For 10 crystals that contain germanium, the formation energy is computed candidate by candidate with PBE in CP2K until one reaches -0.749 eV/atom within 0.040 eV/atom. For each candidate, the volume per atom is available from earlier calculations and is given in the table below.

```
candidate,volume per atom (Å³)
Hf3TiSi2Ge2 (Fmmm),17.8
SiGe4C3 (P3m1),15.7
CaNiGeH (P4/nmm),15.6
TiSiGe (C2/c),15.2
VWGe4 (P4/mmm),15.3
Si3Ge4Sn3 (R3m),26.6
Si6Ge3C (Cm),19.2
Si4Ge6SnPb (Cm),24.8
Ge3C (P2/m),18.5
Hf3Ge3N8 (C2),12.7
```

The selection is guided by earlier results for crystals that contain germanium: in these, volume per atom and formation energy mostly increase together. The first calculation, for Si6Ge3C, yields 0.183 eV/atom. This is above the target, so the next candidate has a smaller volume per atom: Hf3Ge3N8, with a volume per atom of 12.7 Å³. It gives -0.753 eV/atom. The crystal therefore matches the target of -0.749 eV/atom within tolerance, after two runs.